A crystal with a Sommerfeld coefficient of 1.86 mJ/(K²·mol of atoms), within 0.10 mJ/(K²·mol of atoms), is sought among 11 crystals of space group P4/nmm. One candidate at a time is calculated with PBEsol+DMFT in w2dynamics. Structure relaxation had been done separately with r2SCAN. The DMFT results are for the paramagnetic state at 600 K.

For each candidate, the quasiparticle mass enhancement has been calculated before. These values are summarised in the table that follows.

| candidate | mass enhancement |
|---|---|
| HfTiGe | 1.16 |
| HfTiSi | 1.22 |
| TiVAs | 1.34 |
| TiCuW | 1.08 |
| TiAu | 1.15 |
| TiVGe | 1.24 |
| TaV | 1.26 |
| MgCr4Ga | 1.86 |
| CoSiGe | 1.14 |
| ZnCr4Ga | 1.61 |
| Cr4AlGa | 1.34 |

Among crystals of space group P4/nmm, a larger quasiparticle mass enhancement mostly goes with a larger Sommerfeld coefficient. This is known from earlier results. We use it to choose the next candidate.

1. Starting with Cr4AlGa, the result is 3.10 mJ/(K²·mol of atoms).
2. Too high a result calls for a smaller quasiparticle mass enhancement. The candidate TiAu, at 1.15, gives 1.46 mJ/(K²·mol of atoms).
3. Drawing a straight line through the last two results gives a quasiparticle mass enhancement near 1.20. HfTiSi, with a quasiparticle mass enhancement of 1.22, is the nearest candidate left and yields 2.48 mJ/(K²·mol of atoms).
4. A linear estimate from the last two results places the target near a quasiparticle mass enhancement of 1.18. The closest remaining candidate is HfTiGe, at 1.16, which gives 1.95 mJ/(K²·mol of atoms).

This crystal is the one that was sought. Its value matches the target of 1.86 mJ/(K²·mol of atoms) within the tolerance.